This record covers a search among 12 crystals of three elements for a minimum direct gap of 3.24 eV within 0.10 eV. The minimum direct gap of each candidate was calculated individually, using WC in FLEUR MaX-R8.1. Before these calculations, all structures were relaxed with PBEsol. For all candidates, the mean atomic mass was available beforehand, as listed below.

```
candidate,mean atomic mass (u)
SrTiO3 (Amm2),36.70
CdZnS2 (R3m),60.48
HfSnO4 (P4/mmm),60.20
BeCd2Te3 (P3m1),102.77
SnSiO4 (I4_1/amd),35.13
CaZnO2 (Pmmn),34.36
Si3GeO8 (P2/m),23.74
InAlSb2 (P-4m2),96.33
AgBiS2 (R-3m),95.24
In2BP3 (I-4m2),55.56
KLiS (P4/nmm),26.03
Mg2GeO4 (spinel),26.46
```

For crystals of three elements, earlier results indicated that the minimum direct gap was mostly smaller where the mean atomic mass was higher. The search made use of this.

The initial candidate, In2BP3, yielded a minimum direct gap of 0.27 eV. To bring the value up, a lower mean atomic mass was needed. Si3GeO8, at 23.74 u, was calculated and returned 3.68 eV. The last two results, joined by a straight line, indicated a mean atomic mass of roughly 27.85 u. The next candidate was Mg2GeO4 (26.46 u), giving 3.24 eV. This crystal satisfied the criterion, and the search was closed.